The task is to find, among 15 crystals that contain palladium, one with a longitudinal speed of sound of 3.10 km/s, within 0.10 km/s. Candidates are calculated one by one with PET-OMat-S in UPET.

For each candidate, the volume per atom is known from earlier calculations. The table shows these values.

```
candidate	volume per atom (Å³)
SrPd2 (cubic Laves)	20.824
PdSnSb2 (R3m)	31.509
PdPtTe2 (P-3m1)	22.186
Mn6FePd (Pm-3)	11.624
In8CoCuPd2 (I4/mmm)	21.595
InAu2Pd (Pmmm)	17.981
CoNi2Pd (P-6m2)	12.116
CuPd3 (Cmmm)	14.537
Au7Pd (Fm-3m)	17.568
Co2Ni3Pd (P3m1)	11.696
MnCoNiPd (Pmmm)	12.522
Ni6Pd (Immm)	11.489
Ni3PdSi3Ge (Pm)	13.269
CoPdSiGe (P4mm)	13.702
MnFe2CoNi6Pd6 (I4mm)	12.888
```

We rely on a trend seen in crystals that contain palladium. There, the longitudinal speed of sound is mostly lower when the volume per atom is larger. The trend applies only to crystals that contain palladium. The search begins with SrPd2. The result is 3.85 km/s. The result is above the target, so we pick a crystal with a larger volume per atom. This is PdPtTe2, with 22.186 Å³. It yields 3.42 km/s. This is too high. The next candidate should have a larger volume per atom. PdSnSb2, at 31.509 Å³, gives 3.11 km/s. This is within the tolerance. The search is complete.